# A search by volume per atom among crystals of space group Cmce

Search among 10 crystals of space group Cmce for a volume per atom of 21.17 Å³, within 0.30 Å³. Each volume per atom is calculated separately, with MACE-MPA-0 in MACE. The mean atomic mass of each candidate is already known:

| candidate | mean atomic mass (u) |
|---|---|
| La2CuO4 | 58 |
| LaSeO | 78 |
| SiO2 | 20 |
| LaTeO | 94 |
| Na2LiGaAs2 | 45 |
| La2Co3 | 91 |
| Ag2S | 83 |
| Sr2Tl2CuO6 | 68 |
| Ca2RhO4 | 35 |
| PdGe2 | 84 |

For crystals of space group Cmce, a higher mean atomic mass mostly goes with a larger volume per atom. We use this to pick the next candidate.

The search begins with LaTeO, whose volume per atom is 23.32 Å³.

The last result is too high. So a crystal with a lower mean atomic mass is next: LaSeO, with 78 u. It gives 20.96 Å³.

This meets the target: LaSeO, with 20.96 Å³. It took two runs.